# Selection among crystals of space group Cmmm that contain sulfur by Young's modulus

This section searches 9 crystals of space group Cmmm that contain sulfur for a Young's modulus of 114.91 GPa within 3.00 GPa, calculating one candidate at a time with MACE-MPA-0 in MACE. The following table lists the candidates together with their formation energy, taken from earlier calculations.

| candidate | formation energy (eV/atom) |
|---|---|
| HfTiS2O2 | -2.18 |
| SnPb5Se2S4 | -0.53 |
| TaSO | -1.79 |
| Mg5ZnS6 | -1.27 |
| LiTa2AgS6 | -0.62 |
| GeSnS2O2 | -0.79 |
| NbVS4 | -0.81 |
| NaLiTa2S6 | -0.86 |
| TaNb3S8 | -0.87 |

In earlier results for crystals of space group Cmmm that contain sulfur, the formation energy and the Young's modulus mostly move in opposite directions, a higher formation energy corresponding to a lower Young's modulus. This trend directs the search.

Starting with GeSnS2O2, one obtains 92.77 GPa. Too low a result calls for a lower formation energy. The candidate Mg5ZnS6, at -1.27 eV/atom, gives 115.39 GPa. Since this crystal matches the target of 114.91 GPa, the search concludes with it.